At what biaxial strain in the (0001) plane does the volume per atom of Zn3CdSeS3 (R3m) reach 23.00 Å³, within 0.04 Å³? We answer this with calculations using SevenNet-0 in SevenNet 0.13.0. Only the following settings are available for runs: 0, +1, +2 and +3 %.

A first calculation at 0 % yields 22.46 Å³.

Our current result is too low. We know that stretching a crystal usually gives it more volume, and this tells us to move to +2 %. There the value is 23.01 Å³. Since this is within the tolerance, the search is finished after two runs.